At which strain along [1-100] under uniaxial stress does the transverse strain of GaN (wurtzite) reach −0.3 %? A deviation of 0.1 % is allowed. The runs use PBEsol in VASP 6.6.1. The settings at which a calculation may be performed are restricted to -2.4, -1.2, +1.2 and +2.4 %.

Start at −1.2 %. The result is 0.3 %.

So far the result was too high. It is known that a crystal that is stretched in one direction usually shrinks across it. That pointed to +1.2 % as the next setting. The run gave −0.3 %. The target is met within the tolerance. That ends the search after two runs.